### Finding among crystals of the CsCl type that contain platinum a crystal with a target maximum zone-centre phonon frequency without LO shift

We searched among 11 crystals of the CsCl type that contain platinum for one with a maximum zone-centre phonon frequency without LO shift of 105.2 cm⁻¹, within 5.0 cm⁻¹, calculating the maximum zone-centre phonon frequency without LO shift of one candidate at a time with PBEsol in VASP 6.6.1.

The known mean atomic mass of each candidate is given below.

| candidate | mean atomic mass (u) |
|---|---|
| ScPt | 120.02 |
| TiPt | 121.47 |
| HfPt | 186.79 |
| InPt | 154.95 |
| TaPt | 188.01 |
| LiPt | 101.01 |
| NiPt | 126.89 |
| FePt | 125.46 |
| MnPt | 125.01 |
| ZnPt | 130.23 |
| CePt | 167.60 |

Among crystals of the CsCl type that contain platinum, earlier results showed that the maximum zone-centre phonon frequency without LO shift was mostly lower where the mean atomic mass was higher. The search followed this trend. The first candidate was TaPt, whose maximum zone-centre phonon frequency without LO shift came out as 35.0 cm⁻¹. The last value fell short of the target, so CePt, with its lower mean atomic mass of 167.60 u, was calculated next, giving 100.5 cm⁻¹. This crystal met the target within the tolerance, and the search ended after two runs.